The question addressed is which biaxial strain in the (001) plane brings the in-plane stress of Ba2TiSnO6 (Pmm2) to 2.9 GPa, within 0.6 GPa. Answers are obtained from CHGNet 0.3.0+D3(BJ) calculations carried out in the chgnet package. Calculations are available only at the following settings: -2, -1, +1 and +2 %.

The first run, at -1 %, gives -2.9 GPa. The result up to this point is too low. Given that more stretching needs more tensile stress, the setting +1 % is examined next. It gives 2.7 GPa. The target of 2.9 GPa is thereby met within the tolerance, and the search stops here.